**Finding the thickness of a film with (110) faces at which AlSb (zinc blende) reaches a set ionisation energy**

Problem: at which thickness of a film with (110) faces does the ionisation energy of AlSb (zinc blende) reach 5.14 eV, within 0.01 eV? Calculations with LAK in VASP 6.6.1 answer this. Runs can be done only at 6.5, 8.7, 10.9 and 13.1 Å.

To begin, 13.1 Å is tried, giving 5.04 eV. Result of the first run: too low, at an extreme setting. That leaves the settings on one side only. Next: 8.7 Å, which gives 5.08 eV. Right direction, too short a step: 6.5 Å is tried next and gives 5.14 eV. The search therefore ends here, after three runs, with a result close enough to 5.14 eV.